Which pressure gives Sr2HfSnO6 (Fm-3m) a volume per atom of 13.99 Å³, within 0.03 Å³? Calculations with PBE in SIESTA 5.4.2 will tell us. Our options for the calculation are 0, 2, 4 and 6 GPa. Any answer has to be one of these.

At 0 GPa, the first calculation comes out at 14.17 Å³.
So far the result is too high. We know that pressure lowers the volume per atom. That points us to 4 GPa, which comes out at 13.82 Å³.
Drawing a straight line through these two points, the target falls at roughly 2.1 GPa. We go to 2 GPa, the closest setting we can use, and get 13.99 Å³.
Here the result is inside the tolerance, and the search is done after three runs.